### Which of the crystals that contain cobalt has the formation energy we want?

In this exercise I search 11 crystals that contain cobalt for a formation energy of -0.443 eV/atom, within 0.020 eV/atom, calculating one candidate at a time with PBEsol in VASP 6.6.1. The mean atomic mass of each candidate is already known and listed below.

| candidate | structure | mean atomic mass (u) |
|---|---|---|
| Ti2NbAl5Co4 | Pm | 47 |
| CoCuW8Si2 | P422 | 137 |
| Al6CoNiCu2 | P3m1 | 41 |
| FeCo2Ni4Pd | P-4m2 | 64 |
| Mn3Co3Ni2N2 | Pmmm | 49 |
| AlFeCo2 | Cmmm | 50 |
| CaCoCO2 | P4/mmm | 29 |
| Mn2Fe2CoNiPt2 | Pm | 91 |
| NbAl2CoNi2 | Amm2 | 54 |
| ZnCo2Ge | Heusler | 64 |
| Fe2Co3Pt3 | P-4m2 | 109 |

Among crystals that contain cobalt, earlier results show that a higher mean atomic mass mostly comes with a higher formation energy. So I use the mean atomic mass to decide which candidate to try.

1. Starting with ZnCo2Ge, I find -0.203 eV/atom.
2. Too high. The next candidate should have a lower mean atomic mass, so I pick CaCoCO2 (29 u), which gives -0.690 eV/atom.
3. A straight line through the last two results puts the target at a mean atomic mass of about 47 u. Of the candidates left, Ti2NbAl5Co4 comes nearest (47 u), and it gives -0.334 eV/atom.
4. The last two results, joined by a straight line, point to a mean atomic mass of about 41 u. I pick Al6CoNiCu2, the nearest remaining candidate with 41 u, which gives -0.430 eV/atom.

With this result I have found the crystal I was looking for.